Determination of the thickness of a film with (0001) faces that yields a prescribed band gap in Li3Sb (P6_3/mmc)

A sequence of runs with PBE in VASP 6.6.1 is carried out to identify the thickness of a film with (0001) faces at which the band gap of Li3Sb (P6_3/mmc) equals 0.9 eV within 0.1 eV. The settings considered here are restricted to 4.2, 8.3, 12.5 and 16.7 Å.

The first run, at 4.2 Å, yields 1.2 eV.

The first calculation used the setting at one end of the range and gave a value above the target. The search was accordingly restricted to the remaining side, where 12.5 Å yielded 0.9 eV.

The result is therefore sufficiently close to the target of 0.9 eV, and no further runs were needed.